Among 12 crystals of three elements, one with a formation energy of -1.35 eV/atom, within 0.10 eV/atom, was sought. Each candidate was calculated in turn with PBE in Quantum ESPRESSO 7.5. For each candidate the mean nearest-neighbour distance was known from earlier calculations, as listed in the following table.

<table>
<tr><th>candidate</th><th>mean nearest-neighbour distance (Å)</th></tr>
<tr><td>Sr2Ni2O5 (P4/mmm)</td><td>2.0248</td></tr>
<tr><td>SrMg2Si2 (P-3m1)</td><td>2.8224</td></tr>
<tr><td>TiSi5N8 (I-4)</td><td>1.7629</td></tr>
<tr><td>Na4Tl3Cu (P-4m2)</td><td>3.1482</td></tr>
<tr><td>Ni3Sn2Bi2 (Cm)</td><td>2.6460</td></tr>
<tr><td>MnCoSb (half-Heusler)</td><td>2.5237</td></tr>
<tr><td>ZnSiO3 (R32)</td><td>1.8497</td></tr>
<tr><td>VCoO4 (Cmmm)</td><td>1.8833</td></tr>
<tr><td>Zr2CN (C2/m)</td><td>2.3135</td></tr>
<tr><td>ZrTiO4 (C2/m)</td><td>1.9803</td></tr>
<tr><td>Mg5Te2S3 (R3m)</td><td>2.5326</td></tr>
<tr><td>ScNbO4 (P2/c)</td><td>1.9510</td></tr>
</table>

Previous results for crystals of three elements indicated that the formation energy mostly rose with the mean nearest-neighbour distance, those with a larger mean nearest-neighbour distance having a higher formation energy. The search followed this. The first candidate was Sr2Ni2O5, with a formation energy of -1.63 eV/atom. This was too low, so a crystal with a larger mean nearest-neighbour distance came next: Zr2CN, whose mean nearest-neighbour distance was 2.3135 Å. It gave -1.39 eV/atom. Its result matched -1.35 eV/atom within the tolerance, which made it the crystal looked for.